Picking one crystal from crystals of space group Pmc2_1 by its band gap

This search goes through 11 crystals of space group Pmc2_1, one at a time, until one shows a band gap of 5.50 eV within 0.10 eV. Method: HSE06 in VASP. Structures were relaxed beforehand with r2SCAN. Each candidate is listed with its mean atomic mass, which is already known.

```json
[
  {"candidate": "TiTaSi2", "mean atomic mass (u)": 71.25},
  {"candidate": "Ga2PN", "mean atomic mass (u)": 46.11},
  {"candidate": "Al2PN", "mean atomic mass (u)": 24.74},
  {"candidate": "Si3Ge", "mean atomic mass (u)": 39.22},
  {"candidate": "B2PN", "mean atomic mass (u)": 16.65},
  {"candidate": "GaInAsN", "mean atomic mass (u)": 68.37},
  {"candidate": "AlBN2", "mean atomic mass (u)": 16.45},
  {"candidate": "In2PN", "mean atomic mass (u)": 68.66},
  {"candidate": "NiIrGe2", "mean atomic mass (u)": 99.04},
  {"candidate": "ZnGaNO", "mean atomic mass (u)": 41.28},
  {"candidate": "TiVO4", "mean atomic mass (u)": 27.13}
]
```

Earlier results for crystals of space group Pmc2_1 show that those with a higher mean atomic mass mostly have a smaller band gap. This guides the choice.

Starting with NiIrGe2: 0.00 eV.

To raise the result, the next crystal has a lower mean atomic mass: AlBN2, at 16.45 u. Its calculation gives 5.51 eV.

The search ends here, with this crystal as the answer.